**Matching a required mean nearest-neighbour distance among crystals that contain lanthanum**

A mean nearest-neighbour distance of 3.31 Å, within 0.04 Å, is the target for a search among 8 crystals that contain lanthanum. The calculations use r2SCAN+D3(BJ) in VASP 6.6.1, one candidate after another.

For each candidate, the mean atomic mass is already available:

| candidate | structure | mean atomic mass (u) |
|---|---|---|
| La2SeO2 | P-3m1 | 77.76 |
| LaCuSeO | P4/nmm | 74.36 |
| La2Mg5Cd3 | C222 | 73.66 |
| LaS | rock salt | 85.48 |
| La2Be3P4 | P-6m2 | 47.64 |
| LaAl2BiO6 | P4_2/mcm | 49.78 |
| LaTe2 | Pmmn | 131.37 |
| LaIn3 | Cu3Au type | 120.84 |

Earlier results for crystals that contain lanthanum show that those with a higher mean atomic mass mostly have a larger mean nearest-neighbour distance. This guides the choice among the candidates. The calculation for LaCuSeO comes first and yields 2.43 Å. To raise the result, a crystal with a higher mean atomic mass is taken: LaTe2 (131.37 u). Its result is 3.28 Å. Its result meets the target of 3.31 Å within the tolerance, and the search among the crystals ends.